## Tuning PtS (P4_2/mmc) to a set maximum zone-centre phonon frequency without LO shift through the pressure

Search for PtS (P4_2/mmc): at what pressure is the maximum zone-centre phonon frequency without LO shift equal to 474 cm⁻¹, within 2 cm⁻¹? Each run is a PET-OMAD-S calculation in UPET 0.3.1. Runs are available only at 0, 2.5, 5, 7.5 and 10 GPa.

Run 1 at 0 GPa gives 461 cm⁻¹. First run: extreme setting, value too low. Remaining settings lie on one side. Run at 2.5 GPa gives 473 cm⁻¹. That is close enough to 474 cm⁻¹. Search done after two runs.